Sought: which of 16 crystals that contain magnesium has a density of 4.81 g/cm³, within 0.20 g/cm³. The density is calculated with PBEsol in VASP 6.6.1, one candidate at a time.

The mean atomic mass of each candidate is already known and is listed below.

```
candidate        structure  mean atomic mass (u)
MgScTaAs              Pmmn                    81
MgPbO2                Amm2                    66
Mg4Ta2O9              P3c1                    40
YMg3Si2             P6/mmm                    36
Ca2MgP2H4O10           P-1                    17
Mg2C          antifluorite                    20
MgCo3C               Pm-3m                    43
MgSnN2                 R3m                    43
Mg3Zn3Se4S2         Pmn2_1                    54
MgAg2GeS4            I-42m                    55
MgZn8CdO10            P3m1                    41
Mg2ZnHgTe4              Cm                   103
Mg4CdSe2S3             R3m                    46
MgPb3           Cu3Au type                   161
Mg2HfTiO6             Pmm2                    37
LaMg2Ag            Heusler                    74
```

Earlier results for crystals that contain magnesium show that those with a higher mean atomic mass mostly have a higher density. This was used to guide the choice.

The first candidate is Mg4Ta2O9, with a density of 6.19 g/cm³.

Above target, so the next candidate has a lower mean atomic mass: Ca2MgP2H4O10 at 17 u, giving 2.98 g/cm³.

A straight line through the last two results puts the target at a mean atomic mass of about 30 u. Of those left, YMg3Si2 comes nearest (36 u) and gives 2.98 g/cm³.

The value lies below the target. A higher mean atomic mass is therefore sought, and Mg2HfTiO6, at 37 u, gives 4.79 g/cm³.

The target of 4.81 g/cm³ is met by this crystal. The search is complete after four runs.